**Finding the strain along [001] under uniaxial stress that gives HfSiO4 (I4_1/amd) a chosen uniaxial stress**

At which strain along [001] under uniaxial stress does the uniaxial stress of HfSiO4 (I4_1/amd) reach -3.2 GPa, within 0.4 GPa? This section answers the question with PBEsol calculations in VASP. Keep in mind that the settings are fixed in advance. Only -1, -0.5, +0.5 and +1 % can be used.

The search begins with a run at +1 %, which gives 3.9 GPa. At this point the value is too high. It is known that more stretching needs more tensile stress, so the search moves to -0.5 %. The result there is -2.0 GPa. If we draw a straight line through the last two results, it meets the target at roughly -0.81 %. We use the closest setting, -1 %, and obtain -4.2 GPa. Here the search stops without success. The results for the neighbouring settings -1 % and -0.5 % fall on opposite sides of -3.2 GPa, and both miss the tolerance. The closer one is -1 %, at -4.2 GPa. A straight-line estimate between them gives about -0.77 %.

The runs discussed above are gathered in the following table, listed in the order they were carried out.

| strain (%) | uniaxial stress (GPa) |
|---|---|
| 1 | 3.9 |
| -0.5 | -2.0 |
| -1 | -4.2 |